### Search over biaxial strain in the (010) plane for a target minimum direct gap of ZnCd3Se4 (Cm)

I wanted to find the biaxial strain in the (010) plane at which the minimum direct gap of ZnCd3Se4 (Cm) reaches 1.33 eV, within 0.02 eV, using GLLB-SC calculations in GPAW. The crystal structures were relaxed beforehand with PBEsol. In this setup, runs are possible only at -2, -1, 0, +1 and +2 %.

I began with a run at 0 %, which gave 1.57 eV. With the value too high and only one run done, I chose -2 % as a probe. It gave 1.64 eV. That moved away from the target. I turned to the other side and tried +2 %, which gave 1.33 eV. The result lies within the tolerance of the target, so no further runs are needed.